Target: a work function of 4.79 eV, give or take 0.06 eV. Candidates: 11 films with (001) faces. Method: PBEsol in GPAW, one crystal per run.

Here is the mean nearest-neighbour distance of each candidate, known from earlier calculations:

```
candidate     crystal structure                     film  mean nearest-neighbour distance (Å)
KFeCl3(001)                Pnma                   21.3 Å                                2.539
IrO2(001)                     –  10 Å, Ir at the surface                                1.919
ZrSiGe(001)                C2/c                    6.8 Å                                2.621
CoIrGe2(001)               P2_1                   14.4 Å                                2.396
CoNiSi2(001)               P2_1                    8.8 Å                                2.296
Ag2Te(001)               P2_1/c                   15.2 Å                                2.767
ZnCu2(001)                 Cmcm                    5.5 Å                                2.517
Al2Cu(001)                 Immm                   12.4 Å                                2.657
Zr2TiN3(001)               Immm                   14.1 Å                                2.154
SrCaBi4(001)                  –   9 Å, Sr at the surface                                3.134
Co(001)                       –   9 Å, Co at the surface                                2.426
```

Earlier results on films with (001) faces link the two properties. Where the mean nearest-neighbour distance is larger, the work function is mostly smaller, and this guides which candidate to try.

The first run, for ZnCu2(001), gives 4.50 eV. The value falls short. A smaller mean nearest-neighbour distance should help, so CoIrGe2(001), at 2.396 Å. It gives 4.72 eV. A linear estimate puts the required mean nearest-neighbour distance at about 2.357 Å. Among the remaining crystals CoNiSi2(001), at 2.296 Å, is nearest. Its result is 4.77 eV. So CoNiSi2(001) is the answer, with 4.77 eV. We needed three runs.